I need the share of Ir replaced by Rh at which AlIr (CsCl type) has a volume per atom of 13.682 Å³, with a tolerance of 0.005 Å³. To find it I ran PBE calculations in CP2K at several settings. My runs are limited to 0, 25, 50, 75 and 100 %.

Starting point: 50 %, with a result of 13.642 Å³. Too low. A single run gives no direction, so I added a run at 0 % and got 13.685 Å³. That is within tolerance, so I stopped there.